Which strain along [0001] under uniaxial stress gives Cs2PtC2 (P-3m1) a mean nearest-neighbour distance of 2.240 Å, within 0.001 Å? To find out, we ran SCAN calculations in GPAW at several settings. Only the settings 0, +1.5, +3 and +4.5 % were available for the runs.

The initial setting is 0 %, and it gives 2.225 Å. Because stretching a crystal usually moves its atoms apart, a result that is too low tells us which side of the range to try next. We therefore choose +1.5 % and obtain 2.232 Å.

Drawing a straight line through the two most recent points gives roughly +3.2 % for the target. The closest setting we can use is +3 %, and it yields 2.240 Å. The search is therefore complete after three runs.